In this exercise, the maximum atomic spin moment of 11 crystals of space group P4/nmm is calculated one candidate at a time, using PBE+U in VASP 6.6.1, until one comes within 0.2 μB of 4.0 μB. Earlier calculations give the volume per atom of each candidate, as listed in the table below.

```
candidate  volume per atom (Å³)
Ca2VO3F                    13.3
CsRbMn2F8                  16.6
GdPt2Sn2                   22.5
MnAg2SiO5                  12.7
EuNi2Bi2                   22.8
VAg2SiO5                   13.1
Ca2NiO3F                   12.4
CsLaCrO4                   16.2
GdCu2Sn2                   21.0
Fe2AgBiO4                  16.4
EuPdRhGe2                  19.4
```

For crystals of space group P4/nmm, previous calculations suggest that the volume per atom and the maximum atomic spin moment tend to rise together. We choose the next candidate on that basis. The first candidate is EuNi2Bi2, whose maximum atomic spin moment comes out at 6.7 μB. To bring the value down, we pick a crystal with a smaller volume per atom: CsRbMn2F8, at 16.6 Å³. This gives 3.9 μB. As this falls within the tolerance, the search ends with this crystal, after two runs in total.